The goal is a volume per atom of 9.36 Å³ for TiCrC2 (R-3m), within 0.01 Å³. The setting varied is the biaxial strain in the (0001) plane. Calculations use PET-OMat-S in UPET. The available settings are limited to 0, +0.5, +1 and +1.5 %.

At 0 %, the first run gives 9.30 Å³.

The current value is too low. It is known that stretching a crystal usually gives it more volume. The search therefore moves to +1 %, which gives 9.43 Å³.

A straight line through the last two runs reaches the target at about +0.46 %. The nearest available setting is +0.5 %. The run at +0.5 % gives 9.36 Å³.

The result is close enough to the target. The search finishes after three runs.